For Al3In2N5 (R3m), the biaxial strain in the (0001) plane is sought that gives a volume per atom of 12.2 Å³ to within 0.1 Å³. Each setting is evaluated with PBEsol in VASP. Calculations are available only at -1, 0, +1 and +2 %, so the question can be answered only for these settings.

The search begins at 0 %, where the result is 12.4 Å³. Given that stretching a crystal usually gives it more volume, and that the present value is too high, the setting -1 % follows. Its result is 12.2 Å³. This lies within the tolerance, and the search ends.